**Reaching a target mean nearest-neighbour distance in Al3InP4 (Amm2) by varying the biaxial strain in the (100) plane**

Goal: a mean nearest-neighbour distance of 2.368 Å for Al3InP4 (Amm2), within 0.002 Å, by choosing the biaxial strain in the (100) plane. Method: OFR2, run in VASP. Only the settings -2, -1, 0, +1 and +2 % are open to us.

First run: at 0 %, the result is 2.382 Å.
At this point the value is too high. A known fact helps here: stretching a crystal usually moves its atoms apart. It points the search toward -1 %. The value for -1 % is 2.369 Å.
That result is close enough to the target of 2.368 Å. The search stops here.